Which of these 12 crystals that contain lithium has an effective electron mass of 0.34 mₑ, within 0.02 mₑ? We calculate the effective electron mass one candidate at a time, using r2SCAN+D3(BJ) in GPAW. The crystal structures were relaxed beforehand with PBEsol.

From earlier calculations, the band gap of every candidate is known. It is listed below.

| candidate | structure | band gap (eV) |
|---|---|---|
| LiGa2AgTe4 | I-4 | 1.52 |
| NaLi3C2O6 | C2/m | 4.93 |
| Li2TeO4 | Cmcm | 2.72 |
| Li2ZnSnS4 | I-42m | 2.29 |
| LiGaTe2 | I-42d | 2.04 |
| Li8Te3S | Pm-3m | 2.83 |
| Li2CO3 | C2/m | 5.17 |
| Li2CuBr3 | P-3m1 | 2.69 |
| LiMgAlF6 | P312 | 8.82 |
| Na3LiC2O6 | Cm | 4.62 |
| LiAlTe2 | I-42d | 2.72 |
| LiZnAlF6 | P312 | 6.59 |

For crystals that contain lithium, earlier results show a trend: those with a larger band gap mostly have a larger effective electron mass. The search uses this. First candidate: Li2ZnSnS4. Its effective electron mass is 0.29 mₑ. Too low. We choose Li2CuBr3, with a larger band gap of 2.69 eV. It gives 0.33 mₑ. The target was 0.34 mₑ. This crystal meets it, so the search stops.